So for MgZnO2 (Pmn2_1), we're looking for the thickness of a film with (100) faces where the electron affinity comes out at 3.148 eV, within 0.009 eV. The runs are HSE06@PBE, done in GPAW. Before these runs, the structures had already been relaxed, using PBEsol. The choices are 4.9, 6.5, 8.2 and 9.8 Å. Those are the only settings we can run.

We start at 6.5 Å. That gives 3.264 eV. The value is too high. To see which way it moves, we need a second run. At 8.2 Å it's 3.289 eV. The value went the wrong way. So we switch sides and run 4.9 Å. That comes out at 3.154 eV. That is within the tolerance. We stop here.